Finding the biaxial strain in the (0001) plane that gives Cd2SeS (P-6m2) a target volume per atom

We search for the biaxial strain in the (0001) plane that sets the volume per atom of Cd2SeS (P-6m2) to 22.52 Å³ within 0.05 Å³. Each run uses r2SCAN in GPAW 26.7.0. Calculations are available only at -1.2, 0, +1.2 and +2.4 %.

The initial setting is 0 %. It yields 21.86 Å³. The current result is too low. It is known that stretching a crystal usually gives it more volume. This points to +2.4 %, which yields 22.51 Å³. This is within the tolerance, so no further run is needed.